The question was which of 9 arsenic-doped crystals comes to a substitution energy of 0.471 eV, within 0.090 eV. I calculated the substitution energy one candidate at a time with MACE-MPA-0 in MACE 0.3.16. Earlier calculations give the change in volume per atom for every candidate, and I have collected these in the following table.

<table>
<tr><th>candidate</th><th>crystal structure</th><th>defect</th><th>change in volume (%)</th></tr>
<tr><td>Ge7Sn</td><td>Cm</td><td>As-doped, cell of 32 atoms</td><td>-1.36</td></tr>
<tr><td>Sn2TeS3</td><td>R-3m</td><td>As-doped, cell of 24 atoms</td><td>0.46</td></tr>
<tr><td>RuSi</td><td>P2_13</td><td>As-doped, cell of 32 atoms</td><td>0.61</td></tr>
<tr><td>MgCo2S4</td><td>spinel</td><td>As-doped, cell of 28 atoms</td><td>1.06</td></tr>
<tr><td>Mg3SeS2</td><td>C2/m</td><td>As-doped, +2% biaxial strain in the (11-20) plane, cell of 24 atoms</td><td>1.27</td></tr>
<tr><td>GaAlP2</td><td>R3m</td><td>As-doped, cell of 28 atoms</td><td>0.97</td></tr>
<tr><td>SiGe6</td><td>R3m</td><td>As-doped, cell of 42 atoms</td><td>0.19</td></tr>
<tr><td>Al2S3</td><td>P6_1</td><td>As-doped, cell of 30 atoms</td><td>1.28</td></tr>
<tr><td>LaOs4P12</td><td>Im-3</td><td>As-doped, cell of 34 atoms</td><td>0.77</td></tr>
</table>

For arsenic-doped crystals, earlier results show the change in volume per atom and substitution energy mostly rise together: where the change in volume per atom is larger, the substitution energy is mostly higher as well. That guided the choice. To begin with I took As-doped MgCo2S4, which gave 0.811 eV. This was too high, which called for a smaller change in volume per atom. I chose As-doped LaOs4P12 at 0.77 %, and the result was 0.521 eV. That matches 0.471 eV, so this crystal is the one the search was after.